We want to find the biaxial strain in the (0001) plane at which the volume per atom of GePbB2O6 (R-3) comes to 10.80 Å³, to within 0.02 Å³, using PBEsol calculations in GPAW. We can run the calculation at -3, -1.5, 0, +1.5 and +3 %, but not at settings between these values.

At 0 %, the starting point, the result is 11.03 Å³. Our current value was too high. Physics helps here: stretching a crystal usually gives it more volume. That fixes the side of the next setting, −1.5 %, and the run there gave 10.93 Å³.

From a linear estimate through the last two points, the target lies near −3.4 %. We ran the closest available setting, −3 %, and obtained 10.81 Å³. This result is inside the tolerance, so the search is complete.

The runs described so far are summarised below, in the order in which we made them.

\begin{tabular}{lr}
\hline
strain (\%) & volume per atom (Å³) \\
\hline
0 & 11.03 \\
-1.5 & 10.93 \\
-3 & 10.81 \\
\hline
\end{tabular}